### A screen of films with (11-20) faces by surface energy

Among 13 films with (11-20) faces, we seek one whose surface energy is 0.60 J/m² within 0.05 J/m², calculating candidates one by one with PET-OMAD-S in UPET 0.3.1. The following table collects the mean nearest-neighbour distance of each candidate from earlier calculations.

| candidate | crystal structure | film | mean nearest-neighbour distance (Å) |
|---|---|---|---|
| CdTe(11-20) | wurtzite | 7.0 Å | 2.762 |
| AlGaInN3(11-20) | P3m1 | 4.9 Å | 1.889 |
| Zn4HgTe2Se3(11-20) | R3m | 6.2 Å | 2.479 |
| ZnSiN2(11-20) | R3m | 6.1 Å | 1.749 |
| GeSnPbC(11-20) | P3m1 | 6.1 Å | 2.197 |
| MgZnSe2(11-20) | R3m | 8.2 Å | 2.431 |
| SnTeSe(11-20) | P3m1 | 4.1 Å | 2.753 |
| Al3As2P(11-20) | P3m1 | 9.9 Å | 2.389 |
| ScGaN2(11-20) | P3m1 | 8.5 Å | 1.941 |
| LaTiAl4(11-20) | P6/mmm | 6.7 Å | 2.734 |
| Pb5Se2S3(11-20) | R-3m | 6.3 Å | 2.769 |
| AlAg(11-20) | R-3m | 5.8 Å | 2.660 |
| Al2PN(11-20) | R3m | 6.9 Å | 1.973 |

The choice is guided by earlier results for films with (11-20) faces: in these, a larger mean nearest-neighbour distance mostly comes with a lower surface energy. The search opens with LaTiAl4(11-20), at 1.01 J/m². A value that is too high calls for a larger mean nearest-neighbour distance, so Pb5Se2S3(11-20), whose mean nearest-neighbour distance is 2.769 Å, is calculated next, giving 0.62 J/m². With this result the crystal sought is found, and no further candidates are examined.